Identifying a crystal with a given density among crystals that contain sulfur

Among 12 crystals that contain sulfur, the crystal with a density of 5.146 g/cm³, within 0.200 g/cm³, was searched for by calculating candidates individually with SevenNet-l3i5 in SevenNet.

The candidates and their known mean atomic masses are listed in the table below.

```
candidate,mean atomic mass (u)
NaLiAl2S4 (P3m1),27
Te5S3 (Pm-3m),92
Mg2Cu2SeS3 (P3m1),44
CaSO4 (I4_1/a),23
KMnS2 (C2/c),40
CdSn4S5 (I4/mmm),75
GaAuSeS (R3m),94
Mg3S2 (R32),27
TiS (NiAs type),40
ZrTi3S8 (C222),41
In2Pt10CS (Pmmm),159
Cd5Te2SeS2 (R3m),96
```

Among crystals that contain sulfur, earlier results show that a higher mean atomic mass generally goes with a higher density. This trend guided the choice of candidates.

For the first candidate, TiS, the calculation gave 4.469 g/cm³. The result lies below the target. The next candidate, Mg2Cu2SeS3, has a higher mean atomic mass (44 u) and gave 3.446 g/cm³. Against expectation, Mg2Cu2SeS3 took the value further from the target. The mean atomic mass therefore does not determine the outcome on its own, and the search proceeded. Since the value was too low, CdSn4S5 was calculated next, its mean atomic mass of 75 u being higher. The result was 5.058 g/cm³. This crystal thus satisfies the target of 5.146 g/cm³ and concludes the search.